We look for the pressure that gives CsCuCl3 (P6_3/mmc) a density of 3.96 g/cm³, within 0.02 g/cm³. Each run is a PBE calculation in VASP. You can run the calculation at 0, 0.5, 1, 1.5 and 2 GPa, but at no other setting.

At 0 GPa, the first run gives 3.57 g/cm³.

With 0.5 GPa we get 3.68 g/cm³. We chose this setting because the last value was too low and pressure raises the density.

A straight line through the last two points crosses the target near 1.77 GPa. The closest setting we can run is 2 GPa. It gives 3.96 g/cm³.

This lies within the tolerance. The search took three runs.